Here we go through 14 crystals that contain tellurium, calculating the band gap of one at a time with rSCAN in VASP, until one reaches 1.25 eV within 0.10 eV. The table below lists the formation energy of each candidate, taken from earlier calculations.

| candidate | formation energy (eV/atom) |
|---|---|
| Sn3TeSe2 (P-3m1) | -0.36 |
| Cs2Na2TeS (P4mm) | -1.20 |
| Zn5TeSeS3 (Imm2) | -0.84 |
| GeSb2Te4 (I-4m2) | 0.02 |
| LiSbTe2 (R-3m) | -0.50 |
| PdTe (rock salt) | -0.27 |
| PdTe (wurtzite) | -0.14 |
| In2TeS (Fmmm) | -0.44 |
| TlSbTe2 (R-3m) | -0.25 |
| CsNaTe (P4/nmm) | -1.20 |
| GeTe (R3m) | -0.03 |
| Na2Cd3Te4 (P-43m) | -0.69 |
| PdTe (zinc blende) | -0.16 |
| LaBiTe2F2 (P3m1) | -2.01 |

Earlier work on crystals that contain tellurium shows that their band gaps mostly fall as their formation energies grow, so the formation energy of a candidate is a fair guide to its band gap. For PdTe (wurtzite), the first candidate, the band gap is 0.00 eV. Since the value is too low, we move to Na2Cd3Te4, which has a lower formation energy (-0.69 eV/atom). The result is 1.31 eV. So this is the crystal that matches the target of 1.25 eV, and the search ends.